Our task is to find, among 12 crystals with the zinc-blende structure, a crystal whose density is 4.4 g/cm³, within 0.1 g/cm³. Each candidate is calculated in turn with MACE-MPA-0, using MACE. For every candidate the mean atomic mass is known beforehand, and we list it below.

```
candidate  mean atomic mass (u)
LaO                        77.5
HgS                       116.3
TaN                        97.5
NbC                        52.5
BeTe                       68.3
CrSb                       86.9
BN                         12.4
CdTe                      120.0
AlAs                       51.0
MnSi                       41.5
CuS                        47.8
SiSn                       73.4
```

For crystals with the zinc-blende structure, earlier results suggest that mean atomic mass and density mostly rise together. A candidate with a higher mean atomic mass is therefore likely to have a higher density, and we choose accordingly.

The first candidate is LaO, and its density comes out as 5.9 g/cm³.

Too high, then, and so the next candidate should have a lower mean atomic mass. We take NbC (52.5 u) and find 6.2 g/cm³.

For NbC, the result went the wrong way despite the rule of thumb. Clearly the mean atomic mass does not decide everything, and the search goes on. Since we are above the target, we choose a crystal with a lower mean atomic mass. MnSi, at 41.5 u, gives 3.7 g/cm³.

Joining the last two results by a straight line, we expect the target at a mean atomic mass near 44.6 u. The closest remaining candidate is CuS (47.8 u), which gives 4.4 g/cm³.

This crystal meets the requirement, which completes the search.